## Which of the crystals that contain niobium meets a target mean nearest-neighbour distance

Among 16 crystals that contain niobium, one with a mean nearest-neighbour distance of 2.1705 Å within 0.0300 Å is the goal. We compute the mean nearest-neighbour distance candidate by candidate with LDA in SIESTA 5.4.2. The table below lists the mean atomic mass of each candidate, which is already known.

```json
[
  {"candidate": "Nb2O5", "structure": "Cmmm", "mean atomic mass (u)": 38.0},
  {"candidate": "ZrNb3Al2C2", "structure": "P3m1", "mean atomic mass (u)": 56.0},
  {"candidate": "TaNbO5", "structure": "Pmn2_1", "mean atomic mass (u)": 50.6},
  {"candidate": "Nb2AsP", "structure": "Cm", "mean atomic mass (u)": 72.9},
  {"candidate": "ScNbSe4", "structure": "P-6m2", "mean atomic mass (u)": 75.6},
  {"candidate": "SrLi2Nb2O7", "structure": "I4/mmm", "mean atomic mass (u)": 33.3},
  {"candidate": "TiNbC2", "structure": "P4/mmm", "mean atomic mass (u)": 41.2},
  {"candidate": "NbPtS4", "structure": "P2/m", "mean atomic mass (u)": 69.4},
  {"candidate": "NbWTe2Se2", "structure": "P3m1", "mean atomic mass (u)": 115.0},
  {"candidate": "NbVCr2O8", "structure": "Pmmm", "mean atomic mass (u)": 31.3},
  {"candidate": "KNbSe3", "structure": "cubic perovskite", "mean atomic mass (u)": 73.8},
  {"candidate": "TaNbIr6", "structure": "Fm-3m", "mean atomic mass (u)": 178.4},
  {"candidate": "Ta2Nb2VMoN6", "structure": "P-6", "mean atomic mass (u)": 64.9},
  {"candidate": "TiNbAl6", "structure": "Cmmm", "mean atomic mass (u)": 37.8},
  {"candidate": "TiNb", "structure": "CsCl type", "mean atomic mass (u)": 70.4},
  {"candidate": "NbW3C4", "structure": "Pm-3m", "mean atomic mass (u)": 86.6}
]
```

The choice follows a trend from earlier results for crystals that contain niobium: those with a higher mean atomic mass mostly have a larger mean nearest-neighbour distance. The first candidate is NbVCr2O8, and its mean nearest-neighbour distance is 1.9061 Å. Since the value is too low, the search moves to Ta2Nb2VMoN6, whose mean atomic mass is higher at 64.9 u. Its result is 2.0397 Å. The last two results, joined by a straight line, reach the target at a mean atomic mass of about 97.8 u. Next comes NbW3C4, the closest left at 86.6 u, which gives 2.1759 Å. This matches the target of 2.1705 Å, and the search stops after three runs.